At what share of Hf replaced by Ti does the volume per atom of HfSe2 (Pca2_1) come to 20.419 Å³, within 0.100 Å³? I answered this with r2SCAN calculations in VASP 6.6.1. The calculations were limited to the settings 0, 25, 50, 75 and 100 %. Any answer therefore refers to one of these values rather than to a point in between.

A first run was made at 50 %, and the result is 21.666 Å³.

This is too high, and one run does not show which way to go, so a second run was made at 100 %. It gives 20.484 Å³. This lies close enough to the target of 20.419 Å³, and the search was therefore stopped after two runs.